The question here is which strain along [100] under uniaxial stress brings the mean nearest-neighbour distance of Pt2Si (I4/mmm) to 2.4794 Å, within 0.0008 Å. I ran vdW-DF-C09 in SIESTA 5.4.2 to find it. The available runs cover 0, +0.75, +1.5 and +2.25 % and nothing in between.

My first calculation is at +1.5 %. It gives 2.4682 Å. The value is too low. With a single run I cannot tell the direction, so I make a second run at +2.25 %, which gives 2.4623 Å. The linear estimate from the last two points is +0.08 %. I take 0 % as the nearest available setting. It gives 2.4793 Å. That is close enough, so no further runs were needed.